Which of 11 crystals that contain indium has a band gap of 0.422 eV, within 0.050 eV? Band gap is calculated for one candidate at a time with PBEsol in FLEUR. The candidates and their known mean atomic mass:

```
candidate     structure  mean atomic mass (u)
InAg2Sn          P2_1/m                 112.3
MgGa3InCdO8         R3m                  42.0
InAg            WC type                 111.3
In2AgSn2         I4/mmm                 115.0
In2HgS4          spinel                  79.8
Mn4AlInB4          Cmmm                  40.5
Sc8AlInN10         P4/m                  32.1
Sc2AlInN4          Imma                  36.0
Al2InAs2P         I-4m2                  58.3
Ga2InN3           P-3m1                  49.4
ScIn3        Cu3Au type                  97.4
```

In earlier results for crystals that contain indium, mean atomic mass and band gap mostly move in opposite directions: a higher mean atomic mass means a smaller band gap. This informs which candidate is tried. For In2AgSn2, the first candidate, the calculation gives 0.000 eV. The result falls short of the target. The next choice, ScIn3, has a lower mean atomic mass of 97.4 u and gives 0.000 eV. Since the value is below the target, In2HgS4 is chosen for its lower mean atomic mass (79.8 u). Result: 0.443 eV. The result matches 0.422 eV, so this crystal is the one sought. The search ends after three runs.